## Finding a crystal with a wanted density among crystals that contain rhodium

This search goes through 10 crystals that contain rhodium to find one with a density of 18.38 g/cm³, within 0.50 g/cm³. The density is calculated with PBE in the unnamed plane-wave code, one candidate at a time. The following table shows the mean atomic mass of each candidate, known in advance.

| candidate | structure | mean atomic mass (u) |
|---|---|---|
| SrRhB3 | Cmmm | 45 |
| RhH2 | I4/mmm | 35 |
| Au2RhRu2 | P1 | 140 |
| Rh2H | antifluorite | 69 |
| Ca3TlRh | P6_3/mmc | 86 |
| AuRh2 | cubic Laves | 134 |
| Pt9Rh7 | Imm2 | 155 |
| Rh2O | P6_3/mmc | 74 |
| Rh3Os5 | Fmm2 | 157 |
| RhRe | P6/mmm | 145 |

For crystals that contain rhodium, earlier results show a common pattern: when the mean atomic mass is higher, the density is mostly higher as well. Let's use that to pick candidates.

As a first try, RhH2 gives 8.72 g/cm³. That falls short, so the next candidate is AuRh2, with a higher mean atomic mass of 134 u. Its result is 13.89 g/cm³. This is too low, so a crystal with a higher mean atomic mass is taken next: Rh3Os5, with 157 u. It gives 18.44 g/cm³. Here we have found the crystal we wanted, after three runs.